Target work function in films with (001) faces that contain silicon: a candidate search

A work function of 4.74 eV, with a tolerance of 0.03 eV, is to be found among 9 films with (001) faces that contain silicon. Each candidate is calculated separately with PBE in the unnamed code. Earlier calculations provide mean nearest-neighbour distance for all candidates, as summarised below.

| candidate | crystal structure | film | mean nearest-neighbour distance (Å) |
|---|---|---|---|
| CoNiSi2(001) | P2_1 | 13.4 Å | 2.3183 |
| Pd2SiGe(001) | P2_1 | 10.7 Å | 2.4527 |
| CrCoSi2(001) | P2_1 | 4.6 Å | 2.3356 |
| PtSi(001) | Pnma | 12.0 Å | 2.4196 |
| Ta2NbSi2Ge4(001) | C222 | 20.0 Å | 2.6314 |
| CoIrSi2(001) | P2_1 | 13.9 Å | 2.3636 |
| RuSi(001) | P2_13 | 11.8 Å | 2.4063 |
| W2MoSi6(001) | C2/m | 13.4 Å | 2.5582 |
| TiMo2Si6(001) | C222 | 19.5 Å | 2.5190 |

For films with (001) faces that contain silicon, earlier results show that a larger mean nearest-neighbour distance mostly goes with a smaller work function. This was used to guide the choice. W2MoSi6(001) was calculated first and gives 4.03 eV. To bring the result up, CoNiSi2(001) was tried, having a smaller mean nearest-neighbour distance of 2.3183 Å. It gives 4.75 eV. This crystal meets the tolerance and is the one that was looked for.